For AlB2N3 (Fmm2), the pressure that gives a band gap of 4.16 eV, within 0.02 eV, is sought with G0W0@PBE calculations in VASP 6.6.1. The structures used here were relaxed with r2SCAN+rVV10 in advance. Runs can be made at 0, 1, 2 and 3 GPa and at no other settings.

At 3 GPa, the result is 3.86 eV. The first run sat at the edge of the settings and fell short. Only one side is left to try. 2 GPa comes next and yields 4.00 eV.

The last two runs, joined by a straight line, point to about 0.9 GPa. 1 GPa is the closest available and gives 4.16 eV. This is within tolerance of the target, 4.16 eV, and the search ends after three runs.